## Controlling the density of MgO (rock salt) with the pressure

For MgO (rock salt), we look for the pressure that brings the density to 3.72 g/cm³, allowing a tolerance of 0.02 g/cm³. Each run is a PBE+D3(BJ) calculation in CP2K 2026.2. For this question, results are available only for 0, 3, 6 and 12 GPa.

We begin at 0 GPa, which gives 3.52 g/cm³. The result is too low. Physics helps with the next choice here: pressure raises the density. Following this, we move to 6 GPa, which gives 3.65 g/cm³. By a linear estimate through the last two runs, the target lies near 9.2 GPa. The run at 12 GPa, the nearest available setting, gives 3.76 g/cm³. The search ends without a matching setting. The settings 6 GPa and 12 GPa are neighbours, and the target of 3.72 g/cm³ lies between their results, but neither result falls within the tolerance. The closer of the two is 12 GPa, with 3.76 g/cm³. A straight line between the two results would reach the target at about 9.8 GPa.